The question is at which biaxial strain in the (001) plane the in-plane stress of GaPN2O (Cm) comes to −6.99 GPa, within 1.00 GPa. It was answered by calculations with SevenNet-0 using SevenNet. Only the values -3, -1.5, +1.5 and +3 % can be sampled in the calculations.

The search was begun at −1.5 %, where −4.87 GPa was obtained.

The result up to this point was too high. This, together with the fact that more stretching needs more tensile stress, led to −3 % being calculated next, and −10.15 GPa was obtained. The search ended without a suitable setting. The target of −6.99 GPa lies between the results for the neighbouring settings −3 % and −1.5 %, but neither is within the tolerance. The closer of the two is −1.5 %, with −4.87 GPa, and a straight line between the two results reaches the target at about −2.1 %.